Using r2SCAN0 in VASP 6.6.1, we calculate the band gap of one candidate after another from 8 crystals with the rock-salt structure until one comes within 0.20 eV of 3.23 eV.

For each candidate we already know the mean atomic mass, as listed below.

```json
[
  {"candidate": "KI", "mean atomic mass (u)": 83.00},
  {"candidate": "CaO", "mean atomic mass (u)": 28.04},
  {"candidate": "AgBr", "mean atomic mass (u)": 93.89},
  {"candidate": "NaCl", "mean atomic mass (u)": 29.22},
  {"candidate": "KF", "mean atomic mass (u)": 29.05},
  {"candidate": "KBr", "mean atomic mass (u)": 59.50},
  {"candidate": "BaTe", "mean atomic mass (u)": 132.47},
  {"candidate": "CaSe", "mean atomic mass (u)": 59.52}
]
```

Earlier results for crystals with the rock-salt structure show that those with a higher mean atomic mass mostly have a smaller band gap. This guides the choice of the next candidate. The search begins with NaCl, for which the calculation gives 7.75 eV. Since the value exceeds the target, the next candidate should have a higher mean atomic mass. This is AgBr, at 93.89 u, which yields 3.07 eV. This is the crystal that was sought, so the search stops after two runs.